The density of Ba2TiSnO6 (P4/mmm) as a function of strain along [001] under uniaxial stress: locating a target value

The aim here is to find the strain along [001] under uniaxial stress at which the density of Ba2TiSnO6 (P4/mmm) comes to 6.35 g/cm³, within 0.01 g/cm³. Each step is a SevenNet-0 calculation run in SevenNet 0.13.0. Since calculations could be done at -2.4, -1.2, 0, +1.2 and +2.4 % only, the question must be answered among these values.

The search opens with a run at -1.2 %, which gives 6.46 g/cm³. With the value too high, the relevant fact is that stretching a crystal usually lowers its density. Accordingly the next run uses +1.2 %, giving 6.38 g/cm³. A straight line through the last two runs reaches the target at about +2.1 %. The nearest available setting is +2.4 %, which gives 6.35 g/cm³. This lies within the tolerance, so 6.35 g/cm³ counts as reached after three runs in total.